# CdSnO2 (P4mm): finding the pressure that gives the wanted density

This entry records a search over pressure for CdSnO2 (P4mm). The target is a density of 6.765 g/cm³, within 0.040 g/cm³, and each run is a PBE+D3(BJ) calculation in GPAW. The available runs cover 0, 1.5, 3 and 4.5 GPa and nothing in between.

The run at 0 GPa comes out at 6.484 g/cm³.

At this point the value was too low, and it is known that pressure raises the density. Following that, I tried 1.5 GPa, which gave 6.781 g/cm³.

At 1.5 GPa I get 6.781 g/cm³, which meets the target of 6.765 g/cm³. In total I made two runs.

Between the runs, the interpolated setting for exactly 6.765 g/cm³ is about 1.42 GPa.